**The strain along [100] under uniaxial stress at which Zr4Cr3N7 (C2/m) reaches a target maximum atomic spin moment**

We sought the strain along [100] under uniaxial stress at which the maximum atomic spin moment of Zr4Cr3N7 (C2/m) reaches 2.47 μB, within 0.01 μB, using PBEsol calculations in VASP. The accessible settings are restricted to -3, -2, -1 and 0 %.

The initial run at 0 % resulted in 2.59 μB. Starting at the limit of the range, the first run gave too high a value. The remaining settings all lie on one side of it. Of these, −1 % comes next. Its run gives 2.56 μB.

A further step in the same direction, to −3 %, gave 2.47 μB. This lies within the tolerance of the target value. No further runs are needed.